Which of 11 crystals that contain calcium has a density of 5.0 g/cm³, to within 0.1 g/cm³? To answer this, the density is calculated for one candidate at a time, with PBE+D3(BJ) in the unnamed code.

For each candidate we already know the mean atomic mass, as listed below.

```
candidate               mean atomic mass (u)
CaMg3Cl8 (C2/m)                           33
Ca2CuBr2O2 (I4/mmm)                       48
Sr2CaCu2Sb2O8 (I4/mmm)                    48
CaPTe3 (R-3)                              91
CaPb3I8 (P-3m1)                          140
CaSe2 (I4/mmm)                            66
Ca3MgCl8 (C2/m)                           36
CaCdCl4 (P2/m)                            49
CaMgCl4 (C2/m)                            34
CaS3N (R-3)                               30
CaTe3N (R-3)                              87
```

For crystals that contain calcium, previous results indicate that the density is mostly higher where the mean atomic mass is higher. The search makes use of this when choosing the next crystal. The search begins with CaCdCl4, for which the calculation gives 3.1 g/cm³. As the result lies below the target, the next choice is CaPTe3, with a higher mean atomic mass of 91 u. It gives 4.8 g/cm³. That is too low, so the next candidate is a crystal with a higher mean atomic mass: CaPb3I8, whose mean atomic mass is 140 u. It gives 5.6 g/cm³. At this point the search stops. To fit, a crystal would need a mean atomic mass somewhere between 91 u and 140 u, as the rule behind the search and the values obtained so far suggest. None of the untried candidates has a mean atomic mass in that interval. The nearest value was 4.8 g/cm³, for CaPTe3.